Matching a desired maximum atomic spin moment within crystals that contain platinum

The question is which of 16 crystals that contain platinum has a maximum atomic spin moment of 1.93 μB, within 0.10 μB. Candidates were calculated one after another with optB86b-vdW using VASP.

The following table gives the volume per atom of the candidates, taken from earlier calculations.

| candidate | volume per atom (Å³) |
|---|---|
| Fe3CoNi5Pt3 (Pmm2) | 12.19 |
| Co3Pt (Cu3Au type) | 11.94 |
| FeCo2Pt (P2/m) | 12.28 |
| Mn2CoPt (P4/mmm) | 11.87 |
| CoNiPdPt (Pmmm) | 13.05 |
| MnPtSb (half-Heusler) | 19.75 |
| MnGaPt (P6_3/mmc) | 14.50 |
| FeNiPt2 (P4/mmm) | 13.48 |
| Fe2PdPt (P4/mmm) | 13.55 |
| Ni3Pt (Cu3Au type) | 11.94 |
| MnFePt6 (P4/mmm) | 14.79 |
| FeNiPt (P3m1) | 12.88 |
| Mn3Pt (Cu3Au type) | 11.80 |
| FePt3 (Cu3Au type) | 14.68 |
| MnCo5Pt2 (I4/mmm) | 12.13 |
| CoPt (WC type) | 13.36 |

Among crystals that contain platinum, a larger volume per atom has been found in earlier results to go mostly with a larger maximum atomic spin moment, and the choice of candidates was guided accordingly.

The search was begun with Ni3Pt, for which 0.68 μB was obtained. A crystal with a larger volume per atom was needed after this low value, and FePt3, at 14.68 Å³, was calculated, giving 3.20 μB. By a linear estimate from the two latest results, the target corresponds to a volume per atom of about 13.30 Å³. The closest remaining candidate, CoPt at 13.36 Å³, yielded 1.88 μB. This crystal is thus the one that was looked for, and no further candidates were calculated.